At what biaxial strain in the (001) plane does the volume per atom of In4As2PN (Cm) reach 23.91 Å³, to within 0.03 Å³? We answer this with PET-OMAD-S calculations in UPET 0.3.1. Since calculations could be done at 0, +0.8, +1.6 and +2.4 % only, the question must be answered among these values.

A first calculation at +1.6 % yields 24.30 Å³.

Because stretching a crystal usually gives it more volume and the current value is too high, the search moves to +0.8 %. The result there is 24.11 Å³.

A straight line through the last two runs reaches the target at about -0.04 %. The nearest available setting is 0 %, which gives 23.92 Å³.

The result is therefore acceptable and no further runs are needed.